Finding the strain along [010] under uniaxial stress that gives SnS (Cmcm) the wanted density

I want to find the strain along [010] under uniaxial stress at which the density of SnS (Cmcm) reaches 5.121 g/cm³, within 0.007 g/cm³, using rev-vdW-DF2 calculations in VASP. I can only run the calculations at -1.6, -0.8, 0, +0.8 and +1.6 %.

I started at 0 % and got 5.191 g/cm³.

The current value is too high, and stretching a crystal usually lowers its density. That points me to +1.6 %, which came out at 5.123 g/cm³.

Good enough: the result is within tolerance, and I made two runs in total.